## Searching crystals that contain oxygen for a target band gap

We seek a crystal among 16 crystals that contain oxygen with a band gap of 5.50 eV, within 0.20 eV. The band gap is computed for one candidate at a time. The calculations use HSEsol in VASP. The geometry of each crystal was first relaxed with PBE. We already know the mean atomic mass of every candidate. The table lists these values.

| candidate | structure | mean atomic mass (u) |
|---|---|---|
| SiO2 | rutile | 20.03 |
| Ba2CdOsO6 | Fm-3m | 67.33 |
| SiO2 | P3_121 | 20.03 |
| Si2CO6 | C222 | 18.24 |
| ZrHfO4 | I4_1/a | 55.62 |
| RbBa4Sb3O | I4/mcm | 112.90 |
| Ba3HfO5 | I4/mcm | 74.50 |
| TaVO5 | Pmm2 | 44.56 |
| HfTi2Pb3O9 | P-3m1 | 69.32 |
| ZrHfTi2O8 | P1 | 41.12 |
| Ba2LuNbO6 | Fm-3m | 63.85 |
| TiSnO4 | Cmmm | 38.43 |
| Ba2SrTi3O9 | P3m1 | 43.32 |
| BaSrHf2O6 | P4/mmm | 67.79 |
| GeO2 | I-4m2 | 34.88 |
| ZrHfO4 | Cmmm | 55.62 |

Earlier results for crystals that contain oxygen show a pattern. Those with a higher mean atomic mass mostly have a smaller band gap. This guides the choice.

BaSrHf2O6 is calculated first. Its band gap is 5.02 eV. The value is too low. We choose Ba2CdOsO6, whose mean atomic mass is lower, at 67.33 u. It returns 0.00 eV. Ba2CdOsO6 breaks the rule of thumb. Its result moved away from the target. The mean atomic mass does not settle the matter alone. We keep searching. To raise the result, Si2CO6 is chosen, whose mean atomic mass is lower (18.24 u). Its value is 7.71 eV. The linear estimate from the last two results is a mean atomic mass of about 32.31 u. The closest remaining candidate is GeO2, with 34.88 u. Its result is 5.50 eV. This crystal meets the target of 5.50 eV. The search stops here.